At which biaxial strain in the (110) plane does the volume per atom of Pd (fcc) come to 14.24 Å³, within 0.01 Å³? This is determined with PBEsol in VASP 6.6.1. No settings other than -3, -2, -1 and 0 % were considered in the runs.

The first calculation, at 0 %, results in 14.53 Å³. It is known that stretching a crystal usually gives it more volume. As the current value is too high, −2 % is run next and gives 14.32 Å³. A straight line through the last two runs reaches the target at about −2.8 %. The nearest available setting, −3 %, gives 14.25 Å³. The target is thus met within the tolerance after three runs.